Here, 15 crystals that contain nitrogen are candidates for a density of 7.2 g/cm³, with a tolerance of 0.4 g/cm³. Their densities are calculated singly with MACE-MPA-0, run in MACE 0.3.16, until one fits. For each candidate, the mean atomic mass is available in advance, as shown here.

| candidate | mean atomic mass (u) |
|---|---|
| RbAlCuN2 (P-4m2) | 40.80 |
| YSc2AlGaInN6 (C2) | 39.53 |
| TiTaCN (R3m) | 63.71 |
| Zr4HfN5 (C2/m) | 61.34 |
| Al2In2AsN3 (P3m1) | 50.07 |
| HfWN2 (P-6) | 97.59 |
| KNbNCl (P-6m2) | 45.37 |
| MgScNO (P4/mmm) | 24.82 |
| Zn3WN4 (Pmn2_1) | 54.50 |
| Fe4Co4N (I4/mmm) | 52.57 |
| TaN (I4_1md) | 97.48 |
| TaNb2CN2 (Imm2) | 67.80 |
| TaNb2CN2 (I4mm) | 67.80 |
| GaN (rock salt) | 41.87 |
| TaVCN (R3m) | 64.48 |

For crystals that contain nitrogen, earlier work suggests a general tendency: where the mean atomic mass is higher, the density is mostly higher as well. The search makes use of this.

Calculated first, YSc2AlGaInN6 has a density of 5.7 g/cm³. With the value below the target, Al2In2AsN3 is chosen for its higher mean atomic mass of 50.07 u. Its result is 5.2 g/cm³. Contrary to expectation, Al2In2AsN3 lies further from the target. The mean atomic mass alone does not decide the outcome, and the search goes on. With the value below the target, Zr4HfN5 is chosen for its higher mean atomic mass of 61.34 u. Its result is 8.4 g/cm³. Linear estimation gives a mean atomic mass of about 57.11 u for the target. Among the candidates left, Zn3WN4 lies nearest at 54.50 u, and its result is 7.2 g/cm³. This crystal fulfils the requirement, and no further candidates need to be examined.